Looking through crystals of space group P-1 to match a required minimum direct gap

I wanted to find out which of 8 crystals of space group P-1 had a minimum direct gap of 2.885 eV, within 0.100 eV. The candidates were calculated one at a time with PBE in GPAW 26.7.0. For the geometry, structures that had previously been relaxed with PBEsol were used. For all candidates, the mean atomic mass was already available, as shown in the table.

```
candidate,mean atomic mass (u)
Tl2SnSe3,127.40
MnP4,35.77
Ca2MgAs2H4O10,22.02
Li4GeO4,18.27
Ca2MgSb2H4O10,26.95
Li2TiZnH8,11.27
Ca2MgBi2H4O10,36.13
Li4SnO4,23.39
```

Earlier results showed a trend for crystals of space group P-1: those with a higher mean atomic mass mostly had a smaller minimum direct gap. This guided which candidate was tried. I started with Ca2MgAs2H4O10, which gave 4.188 eV. Since the result was above the target, I moved to a higher mean atomic mass and took Ca2MgBi2H4O10 (36.13 u). This gave 1.605 eV. A straight line through the last two results put the target at a mean atomic mass of about 29.14 u. Of the remaining candidates, Ca2MgSb2H4O10 came closest, with 26.95 u, and it gave 2.902 eV. Since this was close enough to 2.885 eV, this crystal was the one looked for and the search ended after three runs.